This search targets a strain normal to the plane of -1.63 % (within 0.20 %) for Nb (bcc), varying the biaxial strain in the (001) plane. All runs use EAM in LAMMPS. Runs can be performed at -1.5, -0.75, +0.75 and +1.5 %, but not at any intermediate setting.

Our first run is at +0.75 % and gives -0.77 %.

Given that a crystal that is stretched in a plane usually gets thinner across it, we step from a result that is too high to +1.5 %. There we find -1.50 %. That result meets the target of -1.63 % within the tolerance, and we stop after two runs.